Sought here is the strain along [0001] under uniaxial stress that gives Ti3AlC2 (P6_3/mmc) a volume per atom of 12.99 Å³ within 0.02 Å³. The values come from PET-MAD-S 1.6 in UPET. Runs are possible only at -1.5, 0, +1.5 and +3 %.

Starting at −1.5 % yields 12.65 Å³. It is known that stretching a crystal usually gives it more volume. With the current value too low, that points to 0 %, and the run there gives 12.76 Å³.

By a linear estimate, the target lies at about +3.1 %. Running at the nearest setting, +3 %, yields 12.99 Å³. This falls within the tolerance, so the search for 12.99 Å³ ends with three runs.